At which biaxial strain in the (0001) plane does the net spin moment per atom of CrFeNi2P2 (P-62m) reach 0.69 μB, within 0.01 μB? Calculations with PBE in Quantum ESPRESSO should answer this. The available settings are -3, -1.5, 0, +1.5 and +3 %, and no others.

The search begins at -1.5 %, with a result of 0.44 μB. That falls short of the target. A second run at -3 % should show the direction, and it gives 0.41 μB.

The result moved away from the target, so we go to the other side, at +1.5 %, and get 0.65 μB. That step went the right way but not far enough, so the next run is further on, at +3 %. It gives 0.71 μB. Between +1.5 % and +3 % there are no other settings, and the target of 0.69 μB lies between their results. Neither result is within the tolerance, so no setting fits. The best we have is +3 %, giving 0.71 μB. A linear estimate places the target near +2.5 %.